Target in-plane stress for Ni2Pt2Si3Ge (Pm), varying the biaxial strain in the (100) plane

This search looks for the biaxial strain in the (100) plane that brings the in-plane stress of Ni2Pt2Si3Ge (Pm) to -5.115 GPa, within 0.500 GPa, using PBE in VASP. We can run at -2, -1, +1 and +2 %, nothing in between.

A first calculation at +1 % yields 2.313 GPa. Next run: -1 %, chosen because the value is too high and more stretching needs more tensile stress. It gives -2.556 GPa.

By a straight line through the last two points, the target lies at about -2.1 %. The run at -2 %, the closest setting available, gives -4.770 GPa. Close enough to -5.115 GPa, and the search stops here.

Runs described so far, listed in the order made:

```
strain (%)  in-plane stress (GPa)
1                           2.313
-1                         -2.556
-2                         -4.770
```